This entry searches 12 crystals of four elements for a minimum direct gap of 3.5 eV. A deviation of 0.1 eV is accepted. Each candidate is calculated in turn with PBE in Quantum ESPRESSO 7.5. Each candidate has a formation energy from earlier calculations. These values are collected in the table.

```
candidate           formation energy (eV/atom)
Al3Ga3AsP5 (P1)                          −0.51
Sc2Ga3BN6 (Cm)                           −0.75
ZnCd2SeS2 (P3m1)                         −0.67
KLiH2O2 (Amm2)                           −1.26
Sc3Al3In2N8 (Cm)                         −1.05
AlGa2BN4 (Pm)                            −0.66
Mg2Cd2Te3Se (Amm2)                       −0.72
Ca2TiSnO6 (P4/mmm)                       −2.53
Li2ScBiS4 (C2/m)                         −1.25
Ba2SrZr3O9 (P-3m1)                       −3.25
MgZn2CdO4 (P-42m)                        −1.58
CaZr2PbO6 (Pmm2)                         −2.81
```

For crystals of four elements, the formation energy and the minimum direct gap tend to move in opposite directions. A higher formation energy usually means a smaller minimum direct gap. The search uses this pattern.

1. For ZnCd2SeS2, the first candidate, the minimum direct gap is 1.0 eV.
2. The target is higher. Hence Ba2SrZr3O9 is tried, whose formation energy is lower at −3.25 eV/atom. Its value is 3.4 eV.

With this result the search is complete after two runs. This crystal is the answer.